W3MoTe3Se5 (P3m1): locating the biaxial strain in the (0001) plane that yields a chosen minimum direct gap

For W3MoTe3Se5 (P3m1), the biaxial strain in the (0001) plane is sought at which the minimum direct gap equals 0.19 eV to within 0.01 eV. The minimum direct gap is calculated with PW91 using GPAW. The geometries were not relaxed in these calculations but taken from an earlier relaxation with rev-vdW-DF2. No settings other than -1.5, -1, -0.5 and 0 % could be computed in this series.

The series began at −1 %, with a result of 0.30 eV.

As the value is too high and the direction is not yet known, a second point was calculated at 0 %. The result was 0.19 eV.

The result agrees with the target of 0.19 eV within the tolerance, so no further runs are needed. The search took two runs.